Calculations with MACE-MPA-0, performed in MACE 0.3.16, are used to find the strain along [11-20] under uniaxial stress at which Si6GeSnC6 (R3m) has a volume per atom of 12.548 Å³, allowing a deviation of 0.010 Å³. Calculations are available only at the settings -2, 0, +1 and +2 %.

Starting at 0 %, the calculation produces 12.420 Å³. At this stage the value was too low. It is known that stretching a crystal usually gives it more volume. The search therefore turned to +1 %, and the result was 12.482 Å³.

From the last two runs, a linear estimate puts the target at roughly +2.1 %. At +2 %, the nearest setting available, the result is 12.546 Å³. This is close enough to the target of 12.548 Å³, and the search stops.